Nb2VN3 (P-6m2): pressure required for a given lattice parameter c

The aim was to find the pressure at which the lattice parameter c of Nb2VN3 (P-6m2) reached 8.20 Å, within 0.01 Å. This was determined by calculations with LDA in VASP. The available settings were limited to 0, 4, 8 and 16 GPa, and no runs were made at other values.

At 8 GPa, the starting point, the result was 8.24 Å. It was known that pressure usually shortens the lattice parameters. As the value was too high, 16 GPa was chosen next, and it gave 8.20 Å. The target of 8.20 Å was thereby met within the tolerance, and the search ended after two runs.